**Candidates from crystals of the Cu3Au type that contain oxygen for a given density**

Target: a density of 3.1 g/cm³, within 0.2 g/cm³, for one of 11 crystals of the Cu3Au type that contain oxygen. Calculations are done one at a time with PBE in VASP.

For each candidate the table gives the mean atomic mass, which is known beforehand.

```
candidate	mean atomic mass (u)
Ba3O	107.0
Bi3O	160.7
Ni3O	48.0
Zr3O	72.4
W3O	141.9
BO3	14.7
AsO3	30.7
InO3	40.7
CuO3	27.9
Mn3O	45.2
HfO3	56.6
```

Among crystals of the Cu3Au type that contain oxygen, a higher mean atomic mass mostly goes with a higher density, according to earlier results. The choice follows this. Starting with Zr3O, the density comes out at 6.5 g/cm³. Since the value is too high, a crystal with a lower mean atomic mass is chosen next. This is AsO3, with 30.7 u, and it gives 5.3 g/cm³. To bring the value down, BO3 is chosen (mean atomic mass 14.7 u, lower). Result: 3.0 g/cm³. It meets the target of 3.1 g/cm³. This is the crystal sought.